## Which of the crystals of space group Cm has the wanted formation energy

A formation energy of −1.0085 eV/atom, to within 0.0300 eV/atom, is wanted from among 13 crystals of space group Cm. The formation energy is worked out in the unnamed code with rVV10, one crystal at a time.

The table lists the mean atomic mass of each candidate, which is already known.

| candidate | mean atomic mass (u) |
|---|---|
| Ga2B4AsN5 | 27.3 |
| Mo4Te5S3 | 93.2 |
| Al2B4AsN5 | 20.2 |
| In2B4AsN5 | 34.8 |
| WMoTe2S2 | 99.9 |
| Ge7SnSe8 | 78.7 |
| Cd3Sn5O8 | 66.2 |
| Cd3Sn3Te3SeS2 | 101.6 |
| Sn3Pb3Te3SeS2 | 125.3 |
| NbW2S6 | 72.5 |
| Al3B4N7 | 15.9 |
| BiSbTeSe2 | 123.3 |
| TiTeS | 69.2 |

Earlier results for crystals of space group Cm show that those with a higher mean atomic mass mostly have a higher formation energy. This guides the choice here, though the rule is drawn from crystals of space group Cm only.

The first candidate is Cd3Sn5O8, with a formation energy of −1.2217 eV/atom.

That is too low, so next comes a crystal with a higher mean atomic mass: Mo4Te5S3, at 93.2 u. It gives −0.4464 eV/atom.

A straight line through the two latest results meets the target at a mean atomic mass of about 73.6 u. NbW2S6 (72.5 u) is the nearest still untried, and it gives −0.9898 eV/atom.

The crystal matches the target of −1.0085 eV/atom, so no further crystals need checking.